### Choosing the number of layers at which GaS (R-3m) attains a required band gap

We want the number of layers at which GaS (R-3m) has a band gap of 1.78 eV, within 0.04 eV. To find it, runs are made with LDA (VWN) in FLEUR. The geometries were not relaxed with the method used here but beforehand with PBE+D3(BJ). A run may be requested at 1, 2, 3 and 4 layers, but not at any other setting.

At 3 layers, the starting point, the result is 1.56 eV.
The value is too low. A single run cannot tell us in which direction to move, so we try 2 layers next, which gives 1.77 eV.
Since this is close enough to 1.78 eV, the search ends at this point.